**Tuning HfCl4 (P2/c) to a chosen band gap by varying the biaxial strain in the (001) plane**

The question here is at which biaxial strain in the (001) plane the band gap of HfCl4 (P2/c) reaches 5.425 eV, within 0.006 eV. We answer it with HSE06@PBE calculations in GPAW. We took structures that had already been relaxed with rev-vdW-DF2. Runs can be done at -2, -1, 0, +1 and +2 %, but not at any setting in between or beyond.

A first calculation at +2 % yields 5.457 eV.

The value from the first run, taken at one end of the settings, is too high. Settings on one side are all that is left to try. Next comes +1 %, giving 5.428 eV. That is close enough to the target of 5.425 eV, so the search ends after two runs.